For Li3Sb (Fm-3m), the thickness of a film with (110) faces that gives a minimum direct gap of 0.622 eV within 0.020 eV is determined with PBEsol, using VASP. The available settings are limited to 4.6, 6.9, 9.2 and 11.5 Å.

The initial calculation is performed at 11.5 Å and yields 0.869 eV. 9.2 Å was chosen next and gave 0.868 eV. It was selected because the first run, made at an extreme setting, gave a value that was too high, which leaves only the settings on one side. Since the target was approached but not reached, the next run is made further on, at 6.9 Å, giving 0.620 eV. This lies within the tolerance of the target, and the search is stopped here.